Target: lattice parameter a of 3.227 Å (tolerance 0.030 Å). Candidates: 10 crystals of the CsCl type. Method: r2SCAN, the unnamed code, one candidate per run.

Known values of mean atomic mass for all candidates:

| candidate | mean atomic mass (u) |
|---|---|
| LuAg | 141.42 |
| WSi | 105.96 |
| CoGe | 65.78 |
| CoSn | 88.82 |
| CoSi | 43.51 |
| NiGe | 65.66 |
| TiMo | 71.91 |
| NbW | 138.37 |
| HfOs | 184.36 |
| InBi | 161.90 |

For crystals of the CsCl type, earlier results indicate that the lattice parameter a is mostly larger where the mean atomic mass is higher. Candidates are selected accordingly.

NiGe is calculated first. Result: 2.936 Å. Below target. A candidate with a higher mean atomic mass is taken: WSi, mean atomic mass = 105.96 u, giving 3.036 Å. A straight line through the last two results puts the target at a mean atomic mass of about 182.93 u. Of the candidates left, HfOs comes nearest, at 184.36 u, and it gives 3.245 Å. This crystal is the one that was looked for.